Calculations with PBE in CP2K are used to answer one question: at which strain along [010] under uniaxial stress does YScTa2O8 (P2) reach a volume per atom of 12.431 Å³, within 0.009 Å³? Runs can only be made at -1, 0, +1 and +2 %.

We start at 0 %. The result is 12.371 Å³. Here the result is too low. Since stretching a crystal usually gives it more volume, we can tell where to look rather than guess. The next run uses +1 %, and it yields 12.433 Å³. We are now within the tolerance, and the search is complete. Between the runs, an interpolation places exactly 12.431 Å³ at about +0.97 %.